The task is to find, among 10 crystals of space group C2, a crystal with a maximum zone-centre phonon frequency without LO shift of 665 cm⁻¹, give or take 20 cm⁻¹. We compute the candidates one by one with MACE-MPA-0+D3(BJ) in MACE 0.3.16. The table lists the mean nearest-neighbour distance of each candidate from earlier calculations.

| candidate | mean nearest-neighbour distance (Å) |
|---|---|
| LuYSi2O7 | 1.743 |
| LaLuTa2O8 | 1.981 |
| InCuP2O6 | 1.674 |
| Rb2Ag2SiGeO6 | 1.959 |
| TiZnAs2S8 | 2.219 |
| AlGaP2S8 | 2.087 |
| Ti2GeO6 | 1.785 |
| Si2SnCO8 | 1.565 |
| LuInSi2O7 | 1.733 |
| Pb2CO6 | 1.746 |

We use a trend from earlier results for crystals of space group C2: where the mean nearest-neighbour distance is larger, the maximum zone-centre phonon frequency without LO shift is mostly lower.

We calculate Pb2CO6 first and get 973 cm⁻¹. The value is above the target. We move to a larger mean nearest-neighbour distance and try Rb2Ag2SiGeO6 (1.959 Å), which gives 945 cm⁻¹. Too high. Next is TiZnAs2S8, whose mean nearest-neighbour distance is larger, at 2.219 Å. The result is 392 cm⁻¹. Fitting a straight line to the last two results points to about 2.091 Å in mean nearest-neighbour distance. Among those left, AlGaP2S8 is nearest with 2.087 Å. Its result is 529 cm⁻¹. The linear estimate is a mean nearest-neighbour distance of about 1.956 Å. The closest remaining candidate is LaLuTa2O8, at 1.981 Å, which gives 794 cm⁻¹. Summary: no hit. Expected mean nearest-neighbour distance: between 1.981 Å and 2.087 Å, based on the results and the search rule. Untried candidates in that range: none. Closest result: LaLuTa2O8, with 794 cm⁻¹.